The search is for a crystal among 11 films with (11-20) faces that contain gallium whose work function is 3.2 eV within 0.1 eV. Calculations with PBE in VASP are done for one candidate at a time. For each candidate, mean nearest-neighbour distance is already known from earlier calculations and is listed here:

```
candidate        crystal structure                    film  mean nearest-neighbour distance (Å)
GaInTe2(11-20)                R-3m                   6.4 Å                                 2.85
GaAuAsP(11-20)                 R3m                   3.9 Å                                 2.35
GaSe(11-20)              NiAs type                   3.8 Å                                 2.64
GaIr2Pb(11-20)               P-6m2                   5.9 Å                                 2.58
Ga2SbP(11-20)                 R-3m                   3.7 Å                                 2.45
Al2GaAg3(11-20)                  –  9 Å, Ga at the surface                                 2.73
GaInN2(11-20)                 R-3m                   7.9 Å                                 2.11
YGa2(11-20)                 P6/mmm                   8.5 Å                                 2.72
AlGaBiAs(11-20)                R3m                   6.5 Å                                 2.56
GaAl3N4(11-20)                R-3m                   4.4 Å                                 2.00
HfGa(11-20)                WC type                  10.9 Å                                 2.86
```

Since earlier results for films with (11-20) faces that contain gallium show that a smaller work function is mostly found together with a larger mean nearest-neighbour distance, the candidates were chosen accordingly.

GaSe(11-20) was calculated first and gives 4.5 eV. This is too high, so a crystal with a larger mean nearest-neighbour distance is taken next: GaInTe2(11-20), with a mean nearest-neighbour distance of 2.85 Å. It gives 4.4 eV. As the result is above the target, HfGa(11-20) was chosen next for its larger mean nearest-neighbour distance (2.86 Å). This gives 3.2 eV. This crystal meets the tolerance and is the one that was looked for.